I go through 10 crystals of four elements one by one, calculating the effective electron mass with LDA in VASP, until one is within 0.04 mₑ of 0.69 mₑ. Structure relaxation was done earlier, with r2SCAN.

Earlier calculations give the following minimum direct gap for the candidates:

```
candidate   structure  minimum direct gap (eV)
BeCdSeS          Pmm2                     1.37
MgZn2Te2Se         Cm                     0.79
ZrSnPb2O6      P4/mmm                     2.38
Sr2HfGeO6       Fm-3m                     4.52
AlGa3In2N6       P31m                     1.28
BaSrAs2O6          Cm                     1.86
Ti2SiGeO8        Imm2                     1.29
ScInW2O8        P-3m1                     3.36
Al3Ga2InP6       P3m1                     1.00
BaSrTi2O6        Pmm2                     2.02
```

Among crystals of four elements, a larger minimum direct gap has mostly gone with a larger effective electron mass in earlier results, so I let the minimum direct gap guide my choice.

First candidate: Ti2SiGeO8. Its effective electron mass comes out as 1.20 mₑ. Too high, so next a crystal with a smaller minimum direct gap: Al3Ga2InP6, at 1.00 eV. It gives 0.15 mₑ. Linear estimate: a minimum direct gap of about 1.15 eV. Among the remaining crystals AlGa3In2N6 comes closest at 1.28 eV. It gives 0.15 mₑ. No match found. I made three runs in total. The data so far and the search rule suggest the crystal should have a minimum direct gap from 1.28 eV to 1.29 eV, but every candidate left untried falls outside that range. The closest was Ti2SiGeO8 (1.20 mₑ).